For Ba2PbO4 (I4/mmm), the share of O replaced by F is to be found at which the lattice parameter c equals 13.444 Å to within 0.040 Å. The question is answered by calculations with PBE, using Quantum ESPRESSO. No settings other than 0, 5, 12.5 and 25 % were considered in the calculations.

At 25 %, the first run yields 13.894 Å.

The extreme setting used first gave too high a value. Consequently, only the settings on one side were left to be tried, and the run with 5 % followed, yielding 13.538 Å.

Since the target was approached but not reached, the setting is moved further, to 0 %. This gives 13.363 Å.

The closest result, 13.363 Å, was obtained with 0 %, but it lies outside the tolerance, as does the result for the other neighbouring setting. Of the two settings, 0 % and 5 %, neither reaches 13.444 Å, which lies between their results. Linear interpolation gives about 2.3 %.

A complete record of the runs, arranged in the order in which they were made, is given in the table below.

| share replaced (%) | c (Å) |
|---|---|
| 25 | 13.894 |
| 5 | 13.538 |
| 0 | 13.363 |